The task is to find, among 12 films that contain tellurium, a crystal whose minimum direct gap is 0.891 eV to within 0.070 eV. I run PBE calculations in VASP 6.6.1 for one candidate after another. From earlier calculations I already know the mean nearest-neighbour distance of each candidate:

| candidate | crystal structure | film | mean nearest-neighbour distance (Å) |
|---|---|---|---|
| InAuTeSe(11-20) | R3m | 4.5 Å | 2.607 |
| Zn4CdTeS4(11-20) | R3m | 4.0 Å | 2.324 |
| CdPbTe2(100) | Pmn2_1 | 9.1 Å | 2.998 |
| ZnCdTeSe(11-20) | P3m1 | 6.5 Å | 2.537 |
| CdSn2Te3(10-10) | P-3m1 | 7.8 Å | 2.934 |
| GaInTe2(11-20) | R-3m | 4.3 Å | 2.898 |
| HgTe(10-10) | P3_121 | 13.7 Å | 2.752 |
| Cd3TeSeS(010) | Cm | 4.4 Å | 2.565 |
| Cd2TeSe(11-20) | P3m1 | 6.8 Å | 2.684 |
| AgSbTe2(11-20) | R-3m | 4.4 Å | 2.737 |
| MgCd3Te2Se2(11-20) | P3m1 | 6.8 Å | 2.671 |
| TeO2(010) | P2_12_12_1 | 5.1 Å | 1.870 |

I choose the next candidate using a trend from earlier results: in films that contain tellurium, a larger mean nearest-neighbour distance mostly comes with a smaller minimum direct gap. For Cd3TeSeS(010), the first crystal I calculate, the result is 1.998 eV. Too high, so the next candidate should have a larger mean nearest-neighbour distance. I pick CdPbTe2(100), with 2.998 Å, which gives 0.925 eV. With this crystal I have found the one with 0.891 eV, after two runs in all.